At which thickness of a film with (010) faces does the minimum direct gap of NaCdSb (Pnma) come to 0.59 eV, within 0.02 eV? We answer this with r2SCAN calculations in VASP. Runs are possible only at 4.7, 7.1, 9.4 and 11.8 Å.

At 9.4 Å, the first run gives 0.71 eV. The value is too high, but a single run cannot tell which way to move. At 7.1 Å we get 0.78 eV.

The change went the wrong way. Going to the other side, at 11.8 Å, gives 0.59 eV. The target, 0.59 eV, is met within tolerance. Search complete.